We require a crystal, from 9 crystals of space group Cm, whose effective hole mass is 0.31 mₑ (tolerance 0.04 mₑ). Each candidate is calculated in turn with VASP at the mBJ level. The geometries used here are those obtained from an earlier relaxation with PBEsol. Earlier calculations give the following values of band gap for the candidates.

| candidate | band gap (eV) |
|---|---|
| AlIn2N3 | 1.6 |
| Mg3Zn5O8 | 3.3 |
| AlIn2Sb3 | 0.9 |
| AlIn2As3 | 1.2 |
| Mg2CdHgTe4 | 1.8 |
| NaLiAs2Se4 | 0.7 |
| ScInO3 | 4.6 |
| MgZn3Hg2Se6 | 1.5 |
| AlIn2P3 | 2.3 |

Past results for crystals of space group Cm suggest that a larger band gap mostly means a larger effective hole mass, and this is used to guide the search. AlIn2Sb3 was calculated first and gives 0.17 mₑ. Next comes AlIn2As3, chosen for its larger band gap of 1.2 eV because the last result was too low, and it yields 0.25 mₑ. The last two results, joined by a straight line, point to a band gap of about 1.4 eV. MgZn3Hg2Se6, with 1.5 eV, is the closest remaining candidate and gives 0.47 mₑ. Search closed after three runs. On the results to date and the rule used to guide the search, the required crystal should have a band gap between 1.2 eV and 1.5 eV. None of the candidates not yet tried falls within that range. The nearest result was that of AlIn2As3, at 0.25 mₑ.